We seek, among 12 crystals of three elements, one whose minimum direct gap is 0.5 eV within 0.1 eV, calculating the minimum direct gap of one candidate at a time with MGGAC in VASP. The crystal structures were relaxed beforehand with PBEsol. The mean atomic mass of each candidate is already known:

```
candidate  structure  mean atomic mass (u)
ScBN2           P3m1                    21
GaBN2           P3m1                    27
SrTiO3          Amm2                    37
AlInSe2         C2/c                    75
AlInS2          C2/c                    51
InBN2           P3m1                    38
BaTiS4          C2/c                    52
AlBN2           P3m1                    16
BaTiO3          Amm2                    47
CaTiO3          Amm2                    27
PbTiO3          Amm2                    61
CuInS2         I-42d                    61
```

Among crystals of three elements, a higher mean atomic mass has mostly gone with a smaller minimum direct gap in earlier results. The choice of candidate follows this trend. Starting with ScBN2, the minimum direct gap comes out as 2.4 eV. Above the target, so the choice moves to a higher mean atomic mass. InBN2 (38 u) gives 1.2 eV. Estimate (straight line, last two results): mean atomic mass of 48 u. Remaining candidate closest to it: BaTiO3, 47 u. Result: 3.2 eV. Against the rule of thumb, BaTiO3 moved the result away from the target. Mean atomic mass alone does not decide, and the search goes on. Since the last result is too high, the next candidate has a higher mean atomic mass: PbTiO3, at 61 u, giving 2.6 eV. Too high, so a crystal with a higher mean atomic mass is next: AlInSe2, with mean atomic mass 75 u. It gives 0.5 eV. The result matches the target 0.5 eV, so this is the crystal looked for. The search stops after five runs.